Using PET-MAD-S 1.6 in UPET, I looked for the biaxial strain in the (010) plane at which the volume per atom of Ba2Ta2O7 (Imma) equals 15.195 Å³ to within 0.020 Å³. Only the following settings could be computed: 0, +0.75, +1.5 and +2.25 %.

My first run, at +0.75 %, gives 14.946 Å³.
So far the value was too low. It is well established that stretching a crystal usually gives it more volume, so the next setting to try was +2.25 %, and it gave 15.184 Å³.
Since this is within the tolerance, there was no need for another run.